For PtSnTe4 (P2/m), we searched for the biaxial strain in the (010) plane yielding a density of 8.82 g/cm³ within 0.02 g/cm³, with each run calculated at the LDA level in SIESTA. Runs can be carried out only at -3, -2, -1 and 0 %, with no intermediate settings.

Starting at 0 %, we obtain 8.48 g/cm³.

So far the value is too low. It is known that stretching a crystal usually lowers its density, and the search therefore continues with -1 %, for which we obtain 8.58 g/cm³.

According to a linear estimate from the last two runs, the target is reached at about -3.4 %. At -3 %, the closest available setting, we find 8.81 g/cm³.

Since this is within the tolerance, the search is complete after three runs.